### Finding a desired mean nearest-neighbour distance among crystals that contain carbon

Target: a mean nearest-neighbour distance of 2.38 Å, within 0.02 Å. Candidates: 11 crystals that contain carbon. Method: PBE+D3(BJ) in VASP, one candidate per run. The table lists the mean atomic mass of each candidate, which is already known.

```
candidate,structure,mean atomic mass (u)
Zr2CS2,I4/mmm,51.72
GeC,zinc blende,42.32
Y2C2IBr,Cm,68.11
La2C2IBr,Cm,84.77
VBiC2,P3m1,70.99
SiC,P6_3mc,20.05
Hf2CS2,I4/mmm,86.62
YCI,C2/m,75.94
As2CO5,Imm2,30.23
Tl4TeSeC2,R3m,131.01
AlGaCO,Pm,31.18
```

Among crystals that contain carbon, those with a higher mean atomic mass mostly have a larger mean nearest-neighbour distance, according to earlier results. The search uses this trend.

A first calculation, for SiC, gives 1.88 Å.

Below the target, the search moves to a higher mean atomic mass and takes La2C2IBr (84.77 u). This gives 2.32 Å.

The last two results suggest, by a linear estimate, a mean atomic mass of about 93.60 u. Hf2CS2 is closest among those left, at 86.62 u. It yields 2.37 Å.

This crystal is the one sought, and the search stops.